## Finding the right share of As replaced by P for the heat capacity at 300 K of InAs (zinc blende)

The question was at which share of As replaced by P the heat capacity at 300 K of InAs (zinc blende) reaches 23.0 J/(K·mol of atoms), to within 0.1 J/(K·mol of atoms). I've tried to answer it with PET-OMAD-S calculations in UPET. We can run at 0, 25, 50, 75 and 100 %, but not at anything in between or beyond those.

To begin with I did a run at 25 % and got 23.6 J/(K·mol of atoms). Too high, then, though from one point there's no telling which way to go. I therefore did a second run at 0 %, which came out at 23.9 J/(K·mol of atoms). A linear estimate from the last two points puts the target at roughly 75 %, so the next run was at 75 %, the closest available setting, giving 23.0 J/(K·mol of atoms). That falls within the tolerance, so no further runs were needed.